# Target density for Si7Ge9 (P3m1): search over biaxial strain in the (10-10) plane

Using VASP 6.6.1 with PBE, we vary the biaxial strain in the (10-10) plane for Si7Ge9 (P3m1) until its density comes to 3.923 g/cm³, within 0.005 g/cm³. The setting can take the values 0, +0.5, +1 and +1.5 %, and runs at intermediate settings are not possible.

At 0 %, the first result is 3.985 g/cm³. So far the result is too high. It is known that stretching a crystal usually lowers its density. This points to +0.5 % as the next setting, which yields 3.955 g/cm³. A linear estimate from the last two runs puts the target near +1.03 %. We run at +1 %, the closest available setting, and obtain 3.924 g/cm³. That meets the target of 3.923 g/cm³ within the tolerance. The search ends after three runs.